At which strain along [11-20] under uniaxial stress does the transverse strain of KScTeS (R3m) reach 0.38 %, within 0.04 %? MACE-MPA-0+D3(BJ) calculations in MACE answer this. No setting other than -1.5, -0.75, +0.75 and +1.5 % can be run.

A first calculation at +0.75 % returns −0.20 %. So far the result is too low. Because a crystal that is stretched in one direction usually shrinks across it, the search moves to −1.5 %. The result there is 0.40 %. That result meets the target of 0.38 % within the tolerance. The search stops after two runs. Exactly 0.38 % would follow at about −1.425 %, by interpolation between the runs.